### Which strain along [100] under uniaxial stress brings the volume per atom of Ni8W (I4/mmm) to its target value

We have been determining, by calculation with PET-OMat-S in UPET, which strain along [100] under uniaxial stress gives Ni8W (I4/mmm) a volume per atom of 11.185 Å³ to within 0.010 Å³. Only the settings -2.4, -1.2, 0, +1.2 and +2.4 % were available for runs, and no values between them have been computed.

The first run, at +1.2 %, gave 11.299 Å³. Since stretching a crystal usually gives it more volume, and the value found so far was too high, the search shifted to 0 %, where the result was 11.245 Å³. A straight line through the last two runs reaches the target at about -1.3 %. The nearest available setting is -1.2 %, and the run there gave 11.188 Å³. Since this is within the tolerance, the search was complete.